For Al2SbAs (P4/mmm), the volume per atom depends on the pressure. Runs with PET-OMAD-S in UPET are used to find where it equals 20.09 Å³, within 0.05 Å³. Runs are possible at 0, 1, 2 and 4 GPa and at no other setting.

The search starts at 0 GPa, where the value is 20.67 Å³.
At this stage the value is too high. Because pressure lowers the volume per atom, the search moves to 1 GPa. The result is 20.34 Å³.
A linear estimate from the last two runs puts the target near 1.8 GPa. We run at 2 GPa, the closest available setting, and obtain 20.07 Å³.
The tolerance is satisfied. The search therefore ends.